# Which of the crystals that contain copper has the wanted volume per atom

Using PBE in VASP, we calculate the volume per atom of 14 crystals that contain copper one at a time until one reaches 17.877 Å³, within 0.400 Å³.

What we know beforehand is the mean atomic mass of every candidate, listed here:

```json
[
  {"candidate": "Lu2Cr3Cu9As7", "structure": "Pm", "mean atomic mass (u)": 76},
  {"candidate": "AlCoCu2", "structure": "Cmmm", "mean atomic mass (u)": 53},
  {"candidate": "CuS2", "structure": "Pnnm", "mean atomic mass (u)": 43},
  {"candidate": "FeNi4Cu2Pt", "structure": "P4mm", "mean atomic mass (u)": 77},
  {"candidate": "InCuAg2", "structure": "P3m1", "mean atomic mass (u)": 99},
  {"candidate": "Cu2SiO4", "structure": "I4_1/amd", "mean atomic mass (u)": 31},
  {"candidate": "KCuWN2", "structure": "P-4m2", "mean atomic mass (u)": 63},
  {"candidate": "CuCl", "structure": "zinc blende", "mean atomic mass (u)": 49},
  {"candidate": "Fe9Cu3C5", "structure": "P-62m", "mean atomic mass (u)": 44},
  {"candidate": "InNiCuSn", "structure": "Pmn2_1", "mean atomic mass (u)": 89},
  {"candidate": "CoNiCuSn", "structure": "P2_1/m", "mean atomic mass (u)": 75},
  {"candidate": "Be4AlCu", "structure": "F-43m", "mean atomic mass (u)": 21},
  {"candidate": "TaCu3Te4", "structure": "P-43m", "mean atomic mass (u)": 110},
  {"candidate": "SrMn4Cu4As4", "structure": "I4/m", "mean atomic mass (u)": 66}
]
```

Since earlier results for crystals that contain copper show that a higher mean atomic mass mostly comes with a larger volume per atom, we choose the next candidate with this in mind.

For the first candidate, FeNi4Cu2Pt, the calculation gives 11.943 Å³.

The result is too low, so we pick TaCu3Te4, which has a higher mean atomic mass of 110 u. Its calculation gives 27.166 Å³.

A straight line through the last two results puts the target at a mean atomic mass of about 90 u. Of the candidates left, InNiCuSn comes nearest with 89 u, and it gives 17.822 Å³.

We have therefore found the crystal in question and can stop here.